We search 12 crystals of space group Amm2 for a maximum zone-centre phonon frequency without LO shift of 416 cm⁻¹, allowing a tolerance of 20 cm⁻¹. Each candidate is treated individually with VASP at the PBEsol level. For each candidate, the volume per atom has been determined in earlier calculations. These values are collected below.

```json
[
  {"candidate": "Ba2ScNbO6", "volume per atom (Å³)": 14.018},
  {"candidate": "Al12CuRu", "volume per atom (Å³)": 15.636},
  {"candidate": "BaSrZr2O6", "volume per atom (Å³)": 14.432},
  {"candidate": "TiSi3C4", "volume per atom (Å³)": 10.978},
  {"candidate": "MgZn2CdO4", "volume per atom (Å³)": 13.462},
  {"candidate": "Sr2ScNbO6", "volume per atom (Å³)": 13.255},
  {"candidate": "Al4SbAs3", "volume per atom (Å³)": 24.461},
  {"candidate": "Ca2ZrGeO6", "volume per atom (Å³)": 12.742},
  {"candidate": "Ga4As3P", "volume per atom (Å³)": 21.994},
  {"candidate": "BaZr2SnO6", "volume per atom (Å³)": 14.589},
  {"candidate": "Li2TaNbO6", "volume per atom (Å³)": 13.922},
  {"candidate": "Si3PbC4", "volume per atom (Å³)": 12.053}
]
```

The choice of the next candidate is informed by earlier results for crystals of space group Amm2, in which the maximum zone-centre phonon frequency without LO shift tends to be lower where the volume per atom is larger.

1. The search starts with MgZn2CdO4, which gives 575 cm⁻¹.
2. With the result too high, Al12CuRu is selected for its larger volume per atom (15.636 Å³). Its calculated value is 425 cm⁻¹.

This crystal is therefore the one sought, and the search ends after two runs.